We search 12 crystals that contain germanium for a formation energy of -2.4084 eV/atom, within 0.1000 eV/atom. The calculations use PBEsol in VASP. One candidate is done at a time. Earlier calculations give the volume per atom of each candidate:

```
candidate,structure,volume per atom (Å³)
LuNi2GeB2,I4/mmm,12.6
Si5Ge5Pb2,Pm,24.1
HfGeO4,P-4m2,10.4
Si3Ge3P8,Pm,21.0
Na2Ga2Si3GeO12,P1,10.8
ZrPtGe2,Pmc2_1,17.6
Ni6SiGe2,P-6,11.3
Ti4Co7Ge6,Im-3m,12.7
In2CdGeO6,R3,12.1
Li4HgGeO4,C2/m,10.7
Ni2PtSi2Ge,Pm,12.9
GaIr2Ge,P2_1/c,14.8
```

Earlier results for crystals that contain germanium show a trend. Those with a larger volume per atom mostly have a higher formation energy. This guides the choice.

The first candidate is Ni2PtSi2Ge. Its formation energy comes out at -0.4582 eV/atom. The result is above the target. So the next pick is HfGeO4, with a smaller volume per atom of 10.4 Å³. It gives -2.4833 eV/atom. The result is within the tolerance. The search ends with this crystal.